Here the task is to tune the thickness of a film with (100) faces until the work function of WO2 (rutile) is 6.038 eV, within 0.006 eV. The runs are done with WC in Quantum ESPRESSO 7.5. The crystal structures had been relaxed with PBE before these calculations. Keep in mind that runs exist for 7.5, 10, 12.5 and 15 Å only.

We start at 12.5 Å and get 5.928 eV.

That is too low. One run does not show which way to go, so the second run is at 7.5 Å. It gives 6.042 eV. We are within the tolerance now, so the search stops here after two runs.